## Search for the thickness of a film with (10-10) faces that gives ZnSe (wurtzite) a target minimum direct gap

For ZnSe (wurtzite), the thickness of a film with (10-10) faces is varied until the minimum direct gap equals 2.890 eV within 0.030 eV. All runs use HSEsol in VASP. Relaxation of the structures was done earlier, with PBEsol, a different method. No settings other than 3.4, 6.9, 10.3 and 13.8 Å are available for runs.

A first run at 10.3 Å gives 2.756 eV. The value is too low, and the direction to go is not yet clear. A second run at 13.8 Å gives 2.677 eV. The direction was wrong. A run on the other side, at 3.4 Å, gives 3.340 eV. The target is enclosed by the runs at 3.4 Å and 10.3 Å, so 6.9 Å is run next and gives 2.884 eV. This is close enough to the target. The search was completed in four runs.

A summary of every run is given below, in the order of execution.

| thickness (Å) | minimum direct gap (eV) |
|---|---|
| 10.3 | 2.756 |
| 13.8 | 2.677 |
| 3.4 | 3.340 |
| 6.9 | 2.884 |